We seek a crystal with an effective hole mass of 2.715 mₑ, within 0.030 mₑ, among 11 crystals that contain copper. Each candidate is calculated in turn with GLLB-SC, using GPAW 26.7.0. The crystal structures were relaxed beforehand with PBEsol.

The minimum direct gap of every candidate is known from earlier calculations. The following table collects these values.

```json
[
  {"candidate": "CuBS2", "structure": "I-42d", "minimum direct gap (eV)": 3.1},
  {"candidate": "MgCu2SnS4", "structure": "I-4", "minimum direct gap (eV)": 1.5},
  {"candidate": "AlGaCu2Se4", "structure": "I-4", "minimum direct gap (eV)": 1.7},
  {"candidate": "CuCSN", "structure": "P6_3mc", "minimum direct gap (eV)": 4.1},
  {"candidate": "Cs2CuBiCl6", "structure": "Fm-3m", "minimum direct gap (eV)": 3.4},
  {"candidate": "BaCuSF", "structure": "P4/nmm", "minimum direct gap (eV)": 3.1},
  {"candidate": "Cu4I3Cl", "structure": "Cm", "minimum direct gap (eV)": 2.2},
  {"candidate": "ScCuS2", "structure": "P3m1", "minimum direct gap (eV)": 2.9},
  {"candidate": "CsCu2Cl3", "structure": "Cmcm", "minimum direct gap (eV)": 4.7},
  {"candidate": "CuAgO", "structure": "Cmcm", "minimum direct gap (eV)": 1.7},
  {"candidate": "AlInCu2Se4", "structure": "I-4", "minimum direct gap (eV)": 1.4}
]
```

For crystals that contain copper, those with a larger minimum direct gap have mostly shown a larger effective hole mass in earlier results. The choice of the next candidate follows this pattern.

The calculation begins with ScCuS2 and yields 0.556 mₑ. Since the result is too low, a candidate with a larger minimum direct gap is chosen. CsCu2Cl3 has a minimum direct gap of 4.7 eV and gives 2.710 mₑ. The candidate CsCu2Cl3 gives 2.710 mₑ and so meets the target of 2.715 mₑ. In all, two runs were made.